To find the share of La replaced by Lu at which La3YO6 (Pm) has a lattice parameter b of 3.7384 Å (within 0.0100 Å), calculations were run with PBEsol using the unnamed code. The settings covered by the runs are 0, 33.3, 66.7 and 100 %. No other settings can be checked with this data.

The first run, at 100 %, gives 3.5756 Å. The first run used a setting at one end of the available range, and its value came out too low. Only settings on one side of it remain, so the next run uses 66.7 %. It gives 3.6326 Å. From a straight line through the last two points, the target lies at about 5 %. The run at 0 %, which is closest to that, gives 3.8540 Å. Drawing a straight line through the last two results puts the target near 35 %. The closest setting that can be used is 33.3 %, and it gives 3.7450 Å. This is within the tolerance, and the search ends after four runs.